Task: among 9 crystals of space group Pmn2_1, find one with a density of 4.5 g/cm³, within 0.1 g/cm³. Each candidate is calculated in turn with WC in SIESTA. Known values of the mean atomic mass for all candidates:

```
candidate  mean atomic mass (u)
AlCuSe2                   62.12
V2CoRuSi2                 53.01
HfWO4                     71.05
Ga3As2P                   65.00
AlCuTe2                   86.43
ZnNiB                     44.96
YHO2                      30.48
Si3Sn                     50.74
AlCuS2                    38.66
```

Earlier results for crystals of space group Pmn2_1 show that a higher mean atomic mass mostly goes with a higher density. We use this to choose.

The first candidate is Ga3As2P. Its density comes out as 4.9 g/cm³. This is too high, so we need a lower mean atomic mass. AlCuSe2 has 62.12 u. Its result is 4.7 g/cm³. The value is too high. A lower mean atomic mass should help, so we try V2CoRuSi2 (53.01 u). It gives 6.9 g/cm³. V2CoRuSi2 went the wrong way, against the rule of thumb. The mean atomic mass alone does not decide the result. We continue. We are above the target, so we go to YHO2, whose mean atomic mass is lower at 30.48 u. This gives 4.5 g/cm³. Result: YHO2, with 4.5 g/cm³. This is close enough to 4.5 g/cm³. In total, four runs were made.